### Finding the biaxial strain in the (0001) plane that gives Si4C (R3m) the volume per atom we want

The question here is at which biaxial strain in the (0001) plane the volume per atom of Si4C (R3m) reaches 16.17 Å³, within 0.02 Å³. We'll answer it with r2SCAN calculations in VASP 6.6.1. The runs are limited to -0.5, 0, +0.5 and +1 %, with nothing in between.

The first run, at 0 %, gives 15.92 Å³. So far the result is too low. The physics helps here: stretching a crystal usually gives it more volume. Following that, we pick +0.5 %, which comes out at 16.05 Å³. A linear estimate based on the last two runs says about +0.96 %. The nearest setting we have is +1 %, giving 16.18 Å³. So we're within the tolerance, and that ends the search.